## Finding the pressure that gives ZrSnSe2S2 (P-4) the wanted minimum direct gap

This entry tracks the search for the pressure that brings the minimum direct gap of ZrSnSe2S2 (P-4) to 1.36 eV, within 0.02 eV, using r2SCAN calculations in VASP. Runs exist for 0, 1.5, 3, 4.5 and 6 GPa and for no other settings.

We start at 4.5 GPa, which gives 1.19 eV. The target is higher than that, but one point isn't enough to know which way to go. A run at 1.5 GPa gives 1.35 eV. That result is within the tolerance, which ends the search.